Which of these 14 crystals of space group C2/m has a maximum zone-centre phonon frequency without LO shift of 342 cm⁻¹, within 20 cm⁻¹? I calculated the maximum zone-centre phonon frequency without LO shift with MACE-MPA-0+D3(BJ) in MACE 0.3.16, one candidate at a time.

The table below gives the bulk modulus of each candidate, taken from earlier calculations.

| candidate | bulk modulus (GPa) |
|---|---|
| Bi4AsTe4Cl | 37 |
| Ce3ZrO8 | 196 |
| RbK5Br6 | 17 |
| Sc2AlGa2N5 | 216 |
| LuScO3 | 149 |
| MgTiO3 | 157 |
| LaTaSn2O6 | 91 |
| HfSn3S8 | 45 |
| LiHf2BiO6 | 33 |
| Ce3TiO8 | 204 |
| Bi2Sb2Te3Se3 | 33 |
| Ge3As2P | 51 |
| Ce3HfO8 | 197 |
| AlGaS3 | 84 |

In earlier results for crystals of space group C2/m, the maximum zone-centre phonon frequency without LO shift is mostly higher when the bulk modulus is higher. This trend guides the choice.

1. I started with LaTaSn2O6, which gives 750 cm⁻¹.
2. To bring the value down I chose RbK5Br6, with a lower bulk modulus (17 GPa). It gives 141 cm⁻¹.
3. Since the result is below the target, I picked Ge3As2P, with a higher bulk modulus of 51 GPa. Its result is 323 cm⁻¹.

That matches the target of 342 cm⁻¹ within the tolerance, so this crystal is the one, found after three runs.